For Zn4TeSe2S (P-42m), the share of Zn replaced by Cd is sought that gives a lattice parameter c of 5.8144 Å to within 0.0200 Å. Each setting is evaluated with Stillinger-Weber in LAMMPS. Calculations are available only at 0, 25, 50, 75 and 100 %, so the question can be answered only for these settings.

The first run, at 75 %, gives 5.9920 Å. The value is too high. Since one run alone does not indicate the direction, a second calculation follows at 100 %, yielding 6.0839 Å. Drawing a straight line through the two most recent results puts the target near 27 %. The closest setting that can be used, 25 %, yields 5.8223 Å. After three runs, the setting 25 % yields 5.8223 Å, which meets the target of 5.8144 Å.